**Searching crystals that contain sulfur for a target mean nearest-neighbour distance**

We searched 13 crystals that contain sulfur for a mean nearest-neighbour distance of 2.7815 Å within 0.0300 Å, calculating one candidate at a time with PBE in GPAW 26.7.0. The known mean atomic mass of each candidate:

| candidate | structure | mean atomic mass (u) |
|---|---|---|
| TaSbS5 | Pm | 66.1 |
| Mn5CdS6 | C2/m | 48.3 |
| CdHg4Te4S | Imm2 | 145.7 |
| CeS | rock salt | 86.1 |
| KMg2AsS | I-4m2 | 38.9 |
| Ba3WS6 | Fm-3m | 78.8 |
| HfTi3S2O6 | C2/m | 40.2 |
| KNaH2S2 | Pccm | 21.4 |
| Ru2SnSeS2 | Pc | 77.3 |
| Al2GaInS6 | R3 | 43.1 |
| HfS | rock salt | 105.3 |
| In2Cu2Te3S | C2 | 96.4 |
| Ge2CSO | Cc | 41.1 |

The choice is guided by earlier results for crystals that contain sulfur: where the mean atomic mass is higher, the mean nearest-neighbour distance is mostly larger. We start with Ge2CSO, which gives 1.9295 Å. Below the target, hence CdHg4Te4S next, whose mean atomic mass of 145.7 u is higher. Result: 2.7620 Å. The result is within tolerance, so this is the crystal sought, and the search ends after two runs.